Calculations with MACE-MPA-0 in MACE are run on one candidate at a time to find which of 12 crystals that contain indium has a volume per atom of 27.8 Å³, within 0.8 Å³.

Each candidate's mean atomic mass is known in advance:

```
candidate               mean atomic mass (u)
AlIn2N3 (C2/c)                          49.8
ZnIn2O4 (I4/mmm)                        51.3
ZnAl2In2CdO8 (Imm2)                     42.1
Al7InN8 (Cm)                            26.0
AlIn3SbAsP2 (Cm)                        78.8
InAg6Sn (P-6m2)                        110.1
AlIn3P4 (P3m1)                          61.9
Ga2In2Te3Se (Fmm2)                     103.9
Sc2GaIn3Cu6O12 (P-31m)                  44.9
AlIn4As5 (I-4m2)                        86.1
InTe (rock salt)                       121.2
Zr2InTlO6 (Amm2)                        59.8
```

In crystals that contain indium, as earlier results show, a larger volume per atom mostly accompanies a higher mean atomic mass. The search uses this as a guide.

First comes Zr2InTlO6. Its volume per atom is 21.1 Å³. Too low, so the search moves to a higher mean atomic mass and takes AlIn4As5, with 86.1 u. The result is 28.3 Å³. Close enough to 27.8 Å³, so this crystal is the one looked for.